For 11 crystals of space group I-4m2, the question is which one reaches a density of 5.7 g/cm³ within 0.2 g/cm³. One candidate after another is calculated with PBE, using VASP. For all candidates, the mean atomic mass is known already, as listed here.

\begin{tabular}{lr}
\hline
candidate & mean atomic mass (u) \\
\hline
CdCu2O3 & 47.92 \\
SmGa3Ag & 93.48 \\
Y2AsPO8 & 34.31 \\
AlGa2AsN2 & 44.89 \\
In5As2P3 & 81.69 \\
Zn5Te2SeS2 & 72.52 \\
Ga2GeTe2Se2 & 89.32 \\
TaAlSi2O8 & 32.67 \\
InPb & 161.01 \\
Al3Sb2P & 59.24 \\
Cs2INO8 & 44.56 \\
\hline
\end{tabular}

Previous results show a trend within crystals of space group I-4m2: a higher mean atomic mass mostly goes with a higher density. The search uses this to choose.

As a starting point, Al3Sb2P is calculated, giving a density of 3.7 g/cm³. Because the last result is too low, SmGa3Ag is chosen next for its higher mean atomic mass, 93.48 u. It yields 7.5 g/cm³. A linear estimate puts the target at a mean atomic mass of about 77.26 u. Of the remaining crystals, In5As2P3 is nearest, at 81.69 u, and it yields 4.9 g/cm³. Joining the last two results by a straight line gives a mean atomic mass of roughly 85.32 u for the target. With a mean atomic mass of 89.32 u, Ga2GeTe2Se2 is the closest of those left, and its result is 5.8 g/cm³. The result matches the target of 5.7 g/cm³ within the tolerance, so this is the crystal that was looked for.